To find the strain along [001] under uniaxial stress that gives SrCaZr2O6 (I-42m) a band gap of 5.804 eV within 0.007 eV, I ran a series of HSE06@PBE calculations with GPAW 26.7.0. I took the structures from an earlier relaxation with PBEsol. I could run the calculations only at the following settings: -2, -1, 0, +1 and +2 %.

A first run at 0 % resulted in 5.727 eV.
As the result was below the target and its direction of change was not yet known, I tried +2 % next and obtained 5.665 eV.
According to a linear estimate, the target lies at about −2.5 %. The run at −2 %, as close to this as the settings allow, gave 5.803 eV.
Since this value lies within the tolerance, no further runs were needed, and the search took three runs in total.